### Search among films with (111) faces for a prescribed electron affinity

Target: an electron affinity of 4.0 eV within 0.1 eV, among 9 films with (111) faces. Each candidate was calculated individually with HSE06 using VASP 6.6.1. Atomic positions and cell parameters were taken from earlier relaxations with PBE. The candidates and their band gaps, as obtained in earlier calculations, are as follows.

```
candidate,crystal structure,film,band gap (eV)
MgTe2(111),Pa-3,12.3 Å,1.38
Sr3Cl2F4(111),–,"10 Å, Cl at the surface",6.79
PbF2(111),fluorite,3.5 Å,4.90
Si(111),diamond,"6.3 Å, H-capped",2.14
Rb2SnBr6(111),Fm-3m,6.4 Å,2.77
Sr3H2F4(111),–,"10 Å, H at the surface",5.35
Ag2O(111),Pn-3m,11.1 Å,1.41
Sr3H4Br2(111),–,"10 Å, Br at the surface",3.00
SrH2(111),–,"10 Å, H at the surface",2.59
```

The choice of candidates relied on earlier results for films with (111) faces, in which the electron affinity is mostly smaller where the band gap is larger.

For Sr3Cl2F4(111), the first candidate, the calculated electron affinity is 2.8 eV. This is below the target, so a crystal with a smaller band gap was chosen next: PbF2(111), whose band gap is 4.90 eV. It gives 3.0 eV. Too low. Moving to a smaller band gap, the next candidate is Sr3H4Br2(111) (3.00 eV), which yields 4.3 eV. The search was stopped after three runs. According to the results so far and the rule used to select candidates, the sought crystal should have a band gap in the range 3.00 eV to 4.90 eV. No untried candidate lies in this range, and the closest value obtained was 4.3 eV, for Sr3H4Br2(111).